The biaxial strain in the (0001) plane is to be found at which MgZnO2 (R3m) has an in-plane stress of -5.2 GPa, within 0.5 GPa. Calculations are done with LDA in CP2K. The available settings are limited to -2, -1, +1 and +2 %.

The first run is made at +1 %. Result: 2.7 GPa. So far the result is too high. It is known that more stretching needs more tensile stress. The next setting was therefore -2 %, which gave -5.4 GPa. The target is reached within the tolerance, and the search is stopped. For exactly -5.2 GPa, interpolation gives about -1.93 %.